This search covers 11 crystals of three elements. The goal is a minimum direct gap of 2.7 eV, within 0.2 eV. Candidates are calculated one at a time with HSE03 in VASP. The atomic positions and cells had already been relaxed with PBE. We already have the mean atomic mass of each candidate. The table shows these values.

\begin{tabular}{lr}
\hline
candidate & mean atomic mass (u) \\
\hline
SiGeO4 (P6\_3mc) & 27.5 \\
Al3Sb2As (P3m1) & 66.6 \\
Sc2InN3 (P-3m1) & 41.1 \\
YPS4 (I-4) & 41.4 \\
Cs3Br2F (P-6m2) & 96.3 \\
Li2SiO3 (Cmc2\_1) & 15.0 \\
MgGeN2 (P3m1) & 31.2 \\
ScCuTe2 (P3m1) & 90.9 \\
ScNbO4 (P-4m2) & 33.6 \\
CdPbSe2 (P3m1) & 119.4 \\
InCuTe2 (I-42d) & 108.4 \\
\hline
\end{tabular}

For crystals of three elements, earlier results link two properties. A higher mean atomic mass mostly comes with a smaller minimum direct gap. We pick candidates with this in mind.

We start with Al3Sb2As. The result is 0.7 eV.

The last result is too low. We therefore try ScNbO4, whose mean atomic mass of 33.6 u is lower. This gives 3.1 eV.

By a straight line through the last two results, we need a mean atomic mass of about 39.1 u. Sc2InN3 has 41.1 u, the nearest value left. Its result is 3.1 eV.

This is too high. So we pick a crystal with a higher mean atomic mass: YPS4, with 41.4 u. It gives 2.8 eV.

The result is close enough to the target. This crystal is the answer.